Here, PBE+D3(BJ) calculations in Quantum ESPRESSO locate the pressure that gives MgH2O2 (P-3m1) a band gap of 4.629 eV to within 0.020 eV. Only the settings 0, 1.5, 3 and 6 GPa are available for this search.

The first run, at 3 GPa, gives 4.760 eV. This is above the target. One run does not show which way to move, so a second run follows at 6 GPa. It gives 4.982 eV.

A straight line through the two latest results meets the target near 1.2 GPa. The closest available setting is 1.5 GPa, which gives 4.632 eV. With this result inside the tolerance, the search concludes after three runs.